### Setting biaxial strain in the (0001) plane so that ZrPCl (P3m1) has the wanted band gap

This search concerns ZrPCl (P3m1): which biaxial strain in the (0001) plane gives a band gap of 1.695 eV, within 0.008 eV? Each run is a PBE+D3(BJ) calculation in VASP. Only the settings -1.6, -0.8, 0, +0.8 and +1.6 % are available, so the search is limited to these values.

At +1.6 %, the first result is 1.790 eV. The value from the first run, made at the extreme setting, is too high. With only one direction left, we take +0.8 % next. The result is 1.788 eV. The value moved toward the target without reaching it, so we continue to 0 % and get 1.742 eV. A linear estimate based on the last two runs gives -0.82 %. Next is -0.8 %, the closest available setting, with a result of 1.690 eV. This is within the tolerance, so the search ends here.